## Finding the biaxial strain in the (0001) plane for a set band gap in GaSe (R3m)

This entry finds the biaxial strain in the (0001) plane at which the band gap of GaSe (R3m) reaches 2.028 eV, within 0.040 eV. Calculations with HSE06@PBE in GPAW 26.7.0 supply each value. Before these calculations, a relaxation with r2SCAN+D3(BJ) fixed the crystal structures. Runs are possible at -2, -1, 0, +1 and +2 % only.

The first run, at +1 %, gives 1.407 eV. This is below the target. One run does not show which way to move, so a second run follows at +2 %. It gives 1.107 eV. A straight line through the last two runs reaches the target at about −1.1 %. The nearest available setting is −1 %, and it gives 1.949 eV. The direction is right, the step too small. The next run, at −2 %, gives 2.047 eV. The value falls within the tolerance of the target, which ends the search. Interpolation between the runs places exactly 2.028 eV at about −1.81 %.

The following table gives all runs in the order in which they were made.

| strain (%) | band gap (eV) |
|---|---|
| 1 | 1.407 |
| 2 | 1.107 |
| −1 | 1.949 |
| −2 | 2.047 |